Looking through crystals that contain gold for a target value of density

Goal: among 13 crystals that contain gold, find one with a density of 12.58 g/cm³ (tolerance 0.40 g/cm³). Each candidate is calculated separately in VASP at the PBE level.

The mean atomic mass, already known, is listed for each candidate:

```
candidate	mean atomic mass (u)
Hf2InAuO6 (P4/mmm)	76.48
Au2PTe3I2 (Pm)	132.69
CuAuCl2 (P3m1)	82.85
VAu4 (I4/m)	167.76
TiAu (P4/nmm)	122.42
Na2YAuCl6 (Fm-3m)	54.46
AuAsO4 (C2/c)	55.98
Na5AuSO2 (P4/mmm)	41.78
InAgAu3 (P3m1)	162.72
BaTiAl4Au4 (P4mm)	108.10
Cu2AgAuPd2Sn2 (Pm)	110.27
Fe2CuAuSb2 (P-4m2)	102.62
MgAuSn (half-Heusler)	113.33
```

Among crystals that contain gold, a higher mean atomic mass mostly goes with a higher density, according to earlier results. The choice follows this. Run 1 is Cu2AgAuPd2Sn2. Result: 10.81 g/cm³. The result lies below the target. The next candidate therefore has a higher mean atomic mass: Au2PTe3I2, at 132.69 u, which gives 7.19 g/cm³. The result for Au2PTe3I2 moved away from the target, against the rule of thumb. So the mean atomic mass is not all that counts. To bring the value up, VAu4 is chosen (mean atomic mass 167.76 u, higher). Result: 16.22 g/cm³. By a straight-line estimate the target lies at a mean atomic mass of about 153.62 u. Next is InAgAu3 (162.72 u), the closest left: 12.85 g/cm³. Match found. The search ends with this crystal.